Tuning the maximum zone-centre phonon frequency without LO shift of NbWTe4 (single layer) by biaxial strain in its plane

To find the biaxial strain in its plane at which NbWTe4 (single layer) had a maximum zone-centre phonon frequency without LO shift of 258.18 cm⁻¹, within 0.80 cm⁻¹, a series of PET-OMAD-S calculations was run in UPET 0.3.1. Only the settings -1.5, 0, +1.5 and +3 % were available for the runs.

At 0 %, the first run gave 263.33 cm⁻¹. Too high a value had been obtained, and with only one run the direction was unclear. At −1.5 %, the second run gave 268.18 cm⁻¹.

Drawing a straight line through the last two results placed the target near +1.6 %. The closest setting available was +1.5 %, and it gave 257.79 cm⁻¹. This met the target within the tolerance, which concluded the search.